For BN (single layer) we ask which share of B replaced by Al gives a band gap of 4.21 eV within 0.08 eV. The answer comes from a series of PBEsol calculations carried out in Quantum ESPRESSO 7.5. Only 0, 25, 50, 75 and 100 % can be chosen as settings for a run.

The first run, at 75 %, gives 3.01 eV. The value is below the target, but one run does not show the direction. So we try 50 %, which gives 3.34 eV. We keep going the same way, to 0 %, and obtain 4.65 eV. From the last two runs, a straight line suggests 17 %. We take the nearest available setting, 25 %, and obtain 4.16 eV. This is close enough to 4.21 eV, so the search is complete after four runs.